## Screening crystals of space group I4/mmm by mean nearest-neighbour distance

The target is a mean nearest-neighbour distance of 1.92 Å, with a tolerance of 0.04 Å. There are 8 crystals of space group I4/mmm to choose from. Each mean nearest-neighbour distance comes from an optB88-vdW calculation in VASP 6.6.1. The mean atomic mass is already known for each candidate. It is listed below.

| candidate | mean atomic mass (u) |
|---|---|
| Ta4NbC5 | 87.7 |
| Ta2O5 | 63.1 |
| Ti2Ag | 67.9 |
| Hf2Ag | 155.0 |
| NbMo2 | 94.9 |
| Zr2Ag | 96.8 |
| CaC2 | 21.4 |
| ZrTi2N3 | 38.2 |

Earlier results for crystals of space group I4/mmm show a trend. Those with a higher mean atomic mass mostly have a larger mean nearest-neighbour distance. This trend guides the choice of candidates.

The first candidate is Ta4NbC5. Its mean nearest-neighbour distance comes out as 2.23 Å.

The last result is too high. A lower mean atomic mass should help, so Ta2O5 (63.1 u) is calculated. It gives 1.92 Å.

The search is complete after two runs. This crystal meets the target.